Using GPAW 26.7.0 with r2SCAN, we calculate the effective electron mass of 13 crystals of space group Imm2 that contain sulfur, one at a time, until one reaches 0.27 mₑ within 0.01 mₑ. The table below lists the minimum direct gap for every candidate, taken from earlier calculations.

```json
[
  {"candidate": "GaBiTeS2", "minimum direct gap (eV)": 1.5},
  {"candidate": "Mg2CdSe2S", "minimum direct gap (eV)": 2.6},
  {"candidate": "Zn2CdHg2S5", "minimum direct gap (eV)": 1.0},
  {"candidate": "AlGaTeS2", "minimum direct gap (eV)": 2.5},
  {"candidate": "Cd2HgTe2S", "minimum direct gap (eV)": 0.5},
  {"candidate": "Na3LiZn2S4", "minimum direct gap (eV)": 2.1},
  {"candidate": "Zn3TeSeS", "minimum direct gap (eV)": 1.6},
  {"candidate": "MgCd2SeS2", "minimum direct gap (eV)": 2.0},
  {"candidate": "Cd2HgSeS2", "minimum direct gap (eV)": 0.7},
  {"candidate": "Cd3TeSeS", "minimum direct gap (eV)": 0.9},
  {"candidate": "Zn5SeS4", "minimum direct gap (eV)": 2.4},
  {"candidate": "Sn2SeS3", "minimum direct gap (eV)": 1.1},
  {"candidate": "Lu4Cu4Se7S", "minimum direct gap (eV)": 1.6}
]
```

We are guided by a trend from earlier results for crystals of space group Imm2 that contain sulfur: a larger minimum direct gap mostly comes with a larger effective electron mass.

Starting with Cd3TeSeS, we obtain an effective electron mass of 0.10 mₑ. Since the value falls short, we try Zn3TeSeS, whose minimum direct gap is larger at 1.6 eV. It gives 0.14 mₑ. The result is below the target. Next is Na3LiZn2S4, with a larger minimum direct gap of 2.1 eV, giving 0.26 mₑ. This crystal is the one we were looking for, and the search ends here after three runs.